Calculations with PBEsol in VASP are used to find the pressure at which the birefringence of Y3AlO6 (R3) equals -0.0698 to within 0.0008. Runs can only be made at the following settings: 0, 3, 6, 9 and 12 GPa.

The first run, at 0 GPa, gives -0.0563. With 3 GPa, the next run gives -0.0599. This follows from the first run, which used the outermost setting and returned a value that was too high, so only one side of the range was left to search.

The last two runs, joined by a straight line, point to roughly 11.3 GPa. Run at 12 GPa: -0.0716. The target lies between the results at 3 GPa and 12 GPa. The next run, at 9 GPa, gives -0.0674. The target of -0.0698 lies between the results for 9 GPa and 12 GPa, which are neighbouring settings, but neither result falls within tolerance. The closest is 12 GPa, at -0.0716. Linear interpolation between the two reaches the target at about 10.7 GPa. The search ends without a matching setting.